Search among crystals of three elements for a given electronic permittivity

The task is to find which of 9 crystals of three elements has an electronic permittivity of 5.331, within 0.100. The electronic permittivity is calculated for one candidate at a time with r2SCAN+D3(BJ)-ATM in the unnamed code.

The candidates and their minimum direct gap, as obtained in earlier calculations, are as follows.

| candidate | structure | minimum direct gap (eV) |
|---|---|---|
| Al3AsP2 | Imm2 | 1.920 |
| ZrTiO4 | I-4m2 | 2.938 |
| HfGeO4 | F-43m | 5.195 |
| SrCa2As2 | P-3m1 | 2.295 |
| MgTiO3 | P4mm | 3.707 |
| K5CuSb2 | R-3m | 1.526 |
| Al3InN4 | P3m1 | 1.853 |
| ZnCO3 | R-3c | 5.350 |
| Mg3ZnTe4 | P-43m | 2.462 |

Earlier results for crystals of three elements show that those with a larger minimum direct gap mostly have a lower electronic permittivity. This trend guides the choice of candidates here.

Starting with HfGeO4, the result was 2.213. Too low. Following the rule of thumb, Mg3ZnTe4 was chosen next for its smaller minimum direct gap of 2.462 eV, and it gave 5.570. The straight line through the two latest results met the target at a minimum direct gap of about 2.657 eV, and ZrTiO4, at 2.938 eV, was the nearest candidate left. It gave 5.076. The search ends here without a match. On the results so far and the rule that guided the search, the wanted crystal should have a minimum direct gap between 2.462 eV and 2.938 eV, yet none of the untried candidates falls in that range. The closest result was that of Mg3ZnTe4, at 5.570.